For Zr3HfO8 (P-4m2), we look for the strain along [001] under uniaxial stress that brings the volume per atom to 10.897 Å³, within 0.010 Å³. Each setting is calculated with PBEsol, using SIESTA 5.4.2. The calculations are limited to -2.4, -1.6, -0.8 and 0 %, and no other settings are possible.

The first run, at 0 %, gives 11.094 Å³.

Current value: too high. Because stretching a crystal usually gives it more volume, the search moves toward -0.8 %. Result: 11.028 Å³.

The linear estimate from the last two runs is about -2.39 %. The nearest setting that can be used is -2.4 %. It gives 10.896 Å³.

With this, the target 10.897 Å³ is met within the tolerance. The search is complete.